This page records a search for the pressure that brings the volume per atom of Zr4GeO10 (I4/mmm) to 10.43 Å³ (tolerance 0.03 Å³), using r2SCAN+rVV10 as implemented in VASP 6.6.1. Only the following settings can be computed: 0, 4, 8, 12 and 16 GPa.

A first calculation at 0 GPa gives a value of 10.61 Å³. So far the value is too high. It is known that pressure lowers the volume per atom. The search therefore continues with 4 GPa, and the result is 10.44 Å³. With 10.44 Å³ at 4 GPa, the target of 10.43 Å³ is met after two runs.